I look among 13 crystals that contain silicon for one with a mean nearest-neighbour distance of 2.0005 Å, to within 0.0300 Å. Each candidate is calculated in turn with PET-OMAD-S in UPET.

The candidates with their known mean atomic mass:

```
candidate         mean atomic mass (u)
ZrHfSi4 (Amm2)                    63.7
Si3GeSnC3 (Pmm2)                  39.0
Si3Ge4Pb (Pmm2)                   72.7
Si2GeN4 (P2_1/m)                  26.4
SiGeSnPb (Pm)                    106.7
Si3Ge4Sn2C (R3m)                  62.4
Si3Ge3N8 (P31c)                   29.6
SiO2 (P4_2/mnm)                   20.0
SiGe3 (R-3m)                      61.5
Si3Ge (P3m1)                      39.2
MgSiO3 (R-3)                      20.1
CoPtSiGe (Pm)                     88.7
Si3SnPbC3 (Pmm2)                  55.8
```

For crystals that contain silicon, earlier results suggest that the mean nearest-neighbour distance is mostly larger where the mean atomic mass is higher. I pick candidates on that basis. Run 1 is SiGe3, giving 2.4190 Å. Too high, so next a crystal with a lower mean atomic mass: Si2GeN4, at 26.4 u. It gives 1.7495 Å. Drawing a straight line through the last two points, I expect the target near a mean atomic mass of 39.6 u. I take Si3Ge (39.2 u) and get 2.3660 Å. The linear estimate from the last two results is a mean atomic mass of roughly 31.6 u. The closest remaining candidate is Si3Ge3N8, at 29.6 u. Result: 1.7644 Å. Taking the last two results as a straight line, the target lies at a mean atomic mass near 33.4 u, so I calculate Si3GeSnC3 (39.0 u) next: 2.0167 Å. That is the one. I stop here.